At which share of Te replaced by S does the band gap of SrTe (rock salt) reach 1.57 eV, within 0.04 eV? Calculations with PBEsol in the unnamed code answer this. Values are available at 0, 25, 50, 75 and 100 %. Other settings have no entries.

At 25 %, the first run gives 1.69 eV. This is too high. One run does not show which way to go, so a second run is made at 50 %. It gives 1.77 eV. The result got worse, so the direction was wrong. We try 0 % instead and get 1.57 eV. This matches the target of 1.57 eV within the tolerance. The search stops after three runs.